To find a crystal with a formation energy of -1.1413 eV/atom, within 0.0600 eV/atom, among 13 crystals of space group R-3m, the candidates are calculated successively with PBEsol in the unnamed plane-wave code. Known values of the mean atomic mass for all candidates are collected in the table below.

| candidate | mean atomic mass (u) |
|---|---|
| Co3Au3Sn2 | 125.6 |
| Cs2Ge2O3 | 65.6 |
| ZrHfH4 | 45.6 |
| ZnPbTe2 | 131.9 |
| Pt4GeS5 | 101.3 |
| PtIr | 193.7 |
| TiNbC2 | 41.2 |
| SrReF6 | 48.5 |
| ZnCdC2N4 | 32.2 |
| V3Mo2 | 68.9 |
| Ca3LiMgB3N6 | 19.1 |
| Hf5Al2C3 | 98.2 |
| Ag4Se3 | 95.5 |

Previous results for crystals of space group R-3m indicate that the formation energy is mostly higher where the mean atomic mass is higher. This relation informs the selection.

For PtIr, the first candidate, the calculation yields 0.0880 eV/atom.

Being too high, this value points to a crystal with a lower mean atomic mass. Co3Au3Sn2, with 125.6 u, is calculated next and gives 0.1403 eV/atom.

For Co3Au3Sn2, the value departs from the target rather than approaching it. This shows that the mean atomic mass is not all that matters, and further candidates are considered. Since the value exceeds the target, the next candidate should have a lower mean atomic mass. The choice falls on ZrHfH4 (45.6 u), which gives -0.6208 eV/atom.

To lower the result, the search moves to a lower mean atomic mass, selecting Ca3LiMgB3N6 (19.1 u). The value obtained is -1.1144 eV/atom.

This crystal thus satisfies the criterion, and the search ends here.